Which of 15 crystals that contain silicon had a minimum direct gap of 5.559 eV, within 0.200 eV? We calculated one candidate after another with MS2 in VASP. The mean nearest-neighbour distance of each candidate was known from earlier calculations:

```
candidate,structure,mean nearest-neighbour distance (Å)
SiGe2SnO8,C2/m,1.845
SiGe,zinc blende,2.405
Mg2SiO4,spinel,1.778
Cs2PtSi2,P-3m1,2.770
Hf2SiPbO8,P2,1.907
SiC,P6_3mc,1.882
Si3N4,Fd-3m,1.802
SiO2,rutile,1.762
Si3Sn,P-4m2,2.434
SiGeO4,Cmmm,1.806
SiGe,Ama2,2.378
Si3Ge5,Pm,2.401
MgSiO3,Imm2,1.809
Si2GeO6,C2,1.634
TiSiN2O,Cc,1.706
```

For crystals that contain silicon, a larger mean nearest-neighbour distance had mostly come with a smaller minimum direct gap in earlier results, so the search followed that trend.

The first candidate was SiO2, with a minimum direct gap of 6.184 eV.

This was too high, so the next candidate had a larger mean nearest-neighbour distance: SiC, at 1.882 Å. It gave 3.683 eV.

A straight line through the last two results put the target at a mean nearest-neighbour distance of about 1.792 Å. Of those left, Si3N4 came nearest, at 1.802 Å, and gave 3.900 eV.

To bring the value up, we picked Mg2SiO4, with a smaller mean nearest-neighbour distance of 1.778 Å, and obtained 5.572 eV.

It met the target of 5.559 eV, so no further crystals were examined.